The transverse speed of sound of Sn3N4 (P6_3/m) is to be brought to 2.903 km/s, within 0.090 km/s, by choosing the share of Sn replaced by Ge. Calculations use PBEsol in the unnamed code. Only the settings 0, 33.3, 66.7 and 83.3 % are available for calculation.

A first calculation at 0 % gives 2.306 km/s. A value that is too low at the end of the range leaves only one direction open. This was the case for the first run. The next run used 66.7 %. The calculation gave 3.140 km/s. A straight line through the last two runs reaches the target at about 48 %. The nearest available setting is 33.3 %, which gives 2.677 km/s. The settings 33.3 % and 66.7 % are neighbours among those available. The target of 2.903 km/s lies between their results. Neither result is within the tolerance. The closer one comes from 33.3 %, with 2.677 km/s. A straight line between the two results reaches the target at about 50 %.